Among crystals that contain manganese, a crystal with the right volume per atom

One of 14 crystals that contain manganese is wanted with a volume per atom of 13.2 Å³, within 0.3 Å³. Candidates are calculated one at a time with CHGNet 0.3.0, using the chgnet package. What is known beforehand is the mean atomic mass of each crystal, listed in the table below.

| candidate | mean atomic mass (u) |
|---|---|
| BaSrMn2O6 (P-6m2) | 43.1 |
| MnAl (CsCl type) | 41.0 |
| Mn2CoAu (P4/mmm) | 91.4 |
| Mn2FeNi (P2/m) | 56.1 |
| Sr2MnSiO6 (P-3m1) | 35.4 |
| Mn2ZnTe4 (spinel) | 98.0 |
| VMnO3 (R3c) | 30.8 |
| MnPd2Ge (Heusler) | 85.1 |
| MnIn2F4 (I4/mmm) | 51.5 |
| Li4MnFe3As4O16 (Pm) | 28.8 |
| Mn2AlO4 (I4_1/amd) | 28.7 |
| NbMnP (Pnma) | 59.6 |
| Mn2ZnAu (P4/mmm) | 93.1 |
| Mn2InBiO6 (R3) | 53.0 |

The choice is guided by a trend seen in earlier results for crystals that contain manganese: those with a higher mean atomic mass mostly have a larger volume per atom as well.

For Mn2AlO4, the first crystal tried, the result is 11.0 Å³. Since the value is below the target, the search moves to a crystal with a higher mean atomic mass, namely MnAl (41.0 u), which gives 12.9 Å³. This is within the tolerance of the target value, so this crystal is the answer.